Search over pressure for a target band gap of RbScTi2O6 (I-42m)

The task is to find the pressure at which RbScTi2O6 (I-42m) has a band gap of 2.03 eV, within 0.01 eV. The calculations use PBEsol in VASP. Results can be obtained at 0, 2.5, 5 and 10 GPa only.

At 0 GPa, the first calculation gives 1.95 eV.

The first run used a setting at one end of the range. Its value was too low. Only settings on one side remain. The next run uses 5 GPa. It gives 2.02 eV. The result is close enough to the target. No further runs are needed.